Finding the biaxial strain in its plane at which NbMoTe2Se2 (single layer) has the desired mean nearest-neighbour distance

Calculations with PBE, run in SIESTA 5.4.2, are used to find the biaxial strain in its plane that gives NbMoTe2Se2 (single layer) a mean nearest-neighbour distance of 2.6821 Å within 0.0006 Å. Runs may be made at -3, -1.5, 0, +1.5 and +3 %. No other settings are possible.

The first run, at +1.5 %, gives 2.6780 Å.

It is known that stretching a crystal usually moves its atoms apart. With the current value too low, this points to +3 % as the next setting, which gives 2.6818 Å. The result lies within the tolerance of the target value, so the search is complete after two runs.